At which biaxial strain in the (001) plane does the mean nearest-neighbour distance of Li4VInO6 (Cm) reach 1.8253 Å, within 0.0005 Å? I answer this with PBE calculations in CP2K 2026.2. The settings I can compute are limited to -1, -0.5, 0, +0.5 and +1 %.

My first run is at 0 %. It gives 1.8301 Å. So far the result is too high. Because stretching a crystal usually moves its atoms apart, the next run used −0.5 %. It gives 1.8276 Å.

From a straight line through the last two points, the target lies at roughly −0.96 %. I use −1 % and get 1.8251 Å. This meets the target within the tolerance, which ends the search after three runs.

Below are the runs described above, listed from first to last.

```
strain (%)  mean nearest-neighbour distance (Å)
0                                        1.8301
−0.5                                     1.8276
−1                                       1.8251
```